For ReTeS (R3m), the question was which pressure would bring the volume per atom to 19.0 Å³, within 0.1 Å³. Runs with PBE+D3(BJ) in VASP were made to settle it. Only 0, 1.5, 3 and 6 GPa were open to calculation, so the answer had to be chosen from among these values.

The first run, at 0 GPa, gave 19.8 Å³. Given a value that was too high, and given that pressure lowers the volume per atom, the search moved to 3 GPa. The calculation returned 19.0 Å³. This fell within the tolerance, so the search was complete after two runs.